The target is a Fermi velocity of 1.67 ×10⁵ m/s, within 0.20 ×10⁵ m/s, among 12 crystals with the Heusler structure. Calculations with r2SCAN+rVV10 in VASP 6.6.1 were done for one candidate at a time. The crystal structures had already been relaxed with PBEsol before these calculations were done. The following table lists the known mean atomic mass of each candidate.

| candidate | mean atomic mass (u) |
|---|---|
| ZnCo2Ge | 63.97 |
| HfBe2Co | 63.86 |
| MnNi2Sb | 73.52 |
| TiNi2Sn | 70.99 |
| Zn2AgAu | 108.90 |
| Ga2CuIr | 98.80 |
| ZnCo2C | 48.81 |
| ZnCo2As | 64.54 |
| LaInAu2 | 161.92 |
| AlFeCo2 | 50.17 |
| HfNi2Sn | 103.65 |
| ZrNi2Sn | 81.83 |

For crystals with the Heusler structure, earlier results suggest that a higher mean atomic mass usually goes with a higher Fermi velocity. This trend helped to decide which candidate to try next.

The calculation for HfNi2Sn, the first candidate, gives 4.26 ×10⁵ m/s.

Since the result is too high, I moved to ZrNi2Sn, whose mean atomic mass is lower at 81.83 u, and this gives 4.01 ×10⁵ m/s.

As this is too high, a crystal with a lower mean atomic mass was needed, and HfBe2Co, at 63.86 u, gives 4.60 ×10⁵ m/s.

Contrary to the rule of thumb, HfBe2Co is further from the target, so other factors besides the mean atomic mass must play a part. The search continues. Since the result is too high, I moved to ZnCo2C, whose mean atomic mass is lower at 48.81 u, and this gives 1.72 ×10⁵ m/s.

Since this is within the tolerance, the search ended here with the crystal that was being looked for, having needed four runs.